The search covers 8 crystals of space group R-3m for a density of 9.1 g/cm³ ± 0.3 g/cm³. Each candidate is calculated separately with PBEsol+D3(BJ) in VASP. Mean atomic mass is already known for each candidate:

| candidate | mean atomic mass (u) |
|---|---|
| Sb | 122 |
| NaHF2 | 15 |
| As | 75 |
| CdSnTe2 | 122 |
| VWC2 | 65 |
| Te | 128 |
| PdPt | 151 |
| Ti2HC | 27 |

In earlier results for crystals of space group R-3m, the mean atomic mass and the density mostly rise together. A candidate with a higher mean atomic mass is therefore expected to have a higher density.

The search starts with PdPt: density is 17.5 g/cm³. Ti2HC follows, chosen for its lower mean atomic mass of 27 u. Result: 4.8 g/cm³. A straight-line estimate gives a mean atomic mass of about 69 u. Of the remaining candidates, VWC2 at 65 u is nearest. Result: 11.5 g/cm³. The search rule, applied to the data collected, narrows the required mean atomic mass to between 27 u and 65 u. None of the candidates still untested lies inside these limits. VWC2 came closest, with 11.5 g/cm³. The search is therefore stopped without a crystal that meets the target of 9.1 g/cm³.